We want the pressure at which the mean nearest-neighbour distance of MgCdSn2O6 (R3) reaches 2.056 Å, within 0.006 Å, and we find it with PBE calculations in CP2K 2026.2. The settings we can actually compute are 0, 4, 8 and 16 GPa, and that is the full list.

The first run, at 0 GPa, gives 2.104 Å. Right now we are too high. Here the physics helps: pressure usually brings the atoms closer together. That points us to 4 GPa, which gives 2.086 Å. A straight line through the last two runs hits the target at about 10.7 GPa. The nearest setting we can use is 8 GPa, and it gives 2.070 Å. We're heading the right way and need to go further, so we run 16 GPa and get 2.041 Å. The results for the neighbouring settings 8 GPa and 16 GPa straddle 2.056 Å, but neither comes within the tolerance. 8 GPa is the closer of the two and gives 2.070 Å. Joining the two results with a straight line, we reach 2.056 Å at about 11.9 GPa.